Finding the biaxial strain in the (100) plane at which SiO2 (rutile) reaches a target band gap

To find the biaxial strain in the (100) plane that gives SiO2 (rutile) a band gap of 5.274 eV (within 0.040 eV), I ran a series of PBEsol calculations in Quantum ESPRESSO. Runs can be set up at -2, -1, 0, +1 and +2 %, but not at any setting other than these.

Starting at 0 %, the calculation gives 5.372 eV. Since the result is too high and a single run cannot tell the direction, I checked +1 % as well. The result there is 5.152 eV. The neighbouring settings 0 % and +1 % give results on either side of 5.274 eV, but both miss the tolerance, and there is nothing in between to try. The better of the two is 0 %, with 5.372 eV. Linear interpolation between them suggests the target would be reached at about +0.4 %.